### Energy above the undeformed crystal of MoTe2 (P6_3/mmc) as a function of uniaxial strain along x

We want the uniaxial strain along x that brings the energy above the undeformed crystal of MoTe2 (P6_3/mmc) to 5.2 meV/atom. A deviation of up to 0.4 meV/atom is accepted. The runs use PBE+D3(BJ), in the unnamed plane-wave code. Calculations can be run at +0.6, +1.2, +1.8, +2.4 and +3 %, and at no other setting.

Run one, at +0.6 %, returns 0.4 meV/atom. The current value is too low. It is known that the energy rises as the crystal is deformed further. This points towards +1.8 %, which gives 3.1 meV/atom. We have not gone far enough. The next run is at +2.4 %, a step further on. It returns 5.4 meV/atom. This meets the target of 5.2 meV/atom. We stop here.